# The strain normal to the plane of Ge3Sn (P-4m2) as a function of biaxial strain in the (100) plane, and where it meets the target

The question is at which biaxial strain in the (100) plane the strain normal to the plane of Ge3Sn (P-4m2) reaches 0.80 %, to within 0.10 %. We answer it by calculation with rSCAN in VASP 6.6.1. It is worth stating the constraint explicitly: the only settings available for runs are -2, -1, +1 and +2 %.

The first run, at -2 %, gives 1.14 %.
The value so far is too high. Since a crystal that is stretched in a plane usually gets thinner across it, the next setting should lie on the side this indicates, and so we take +1 %, which gives -0.49 %.
If we draw a straight line through the last two points, it meets the target near -1.4 %. We take -1 %, the closest setting we have, and obtain 0.56 %.
Between the neighbouring settings -2 % and -1 % the result passes the target of 0.80 %, yet neither run falls within the tolerance. The best we have is -1 %, which gives 0.56 %. If we interpolate linearly, the target corresponds to about -1.4 %.